Sought: the strain along [11-20] under uniaxial stress that gives Li2TaNbO6 (R-3) a volume per atom of 10.68 Å³ ± 0.01 Å³. Method: PBEsol. Program: VASP. Calculations are available only at -1, 0, +1 and +2 %.

Run 1: 0 %, result 10.58 Å³. It is known that stretching a crystal usually gives it more volume. As the value so far is too low, the search continued with +1 %. The result was 10.64 Å³.

The straight line through the previous two results meets the target at roughly +1.7 %, so the next run is at +2 %, the closest setting available. It gives 10.70 Å³. The target 10.68 Å³ lies between the results for +1 % and +2 %, which are adjacent settings. Neither is within the tolerance. Of the two, +2 % is closer (10.70 Å³). A straight line between them gives about +1.7 % for the target.